Finding the biaxial strain in the (001) plane that gives AlP (zinc blende) a chosen maximum zone-centre phonon frequency without LO shift

What biaxial strain in the (001) plane brings the maximum zone-centre phonon frequency without LO shift of AlP (zinc blende) to 430.0 cm⁻¹? We accept anything within 0.8 cm⁻¹ and find it with PBEsol calculations in VASP 6.6.1. Keep in mind that runs are possible only at -1, 0, +1 and +2 %, and at no other setting.

The first run is at 0 %, and it gives 434.0 cm⁻¹. That is too high, and from one run we can't tell which way to go. So we try +2 % as well, which gives 425.4 cm⁻¹. From the last two runs, a linear estimate says about +0.9 %. We go to +1 %, as close as we can get, and the result is 429.9 cm⁻¹. That falls within the tolerance, so we are done.